**Finding the pressure that gives Cd2TeS (R3m) a chosen lattice parameter c**

We want to find the pressure at which Cd2TeS (R3m) has a lattice parameter c of 42.781 Å, within 0.020 Å. To find it, we use calculations with PBEsol, carried out in SIESTA. Calculations are available only at the following settings: 0, 0.5, 1 and 1.5 GPa.

The first run, at 0 GPa, gives 42.929 Å. The value so far is too high. Since pressure usually shortens the lattice parameters, the next setting should lie on the side this indicates, so we try 1 GPa. It gives 42.658 Å.

If we draw a straight line through the last two results, it meets the target near 0.55 GPa. We run at 0.5 GPa, the closest setting available, and obtain 42.795 Å. The result lies within the tolerance, so no further runs are needed.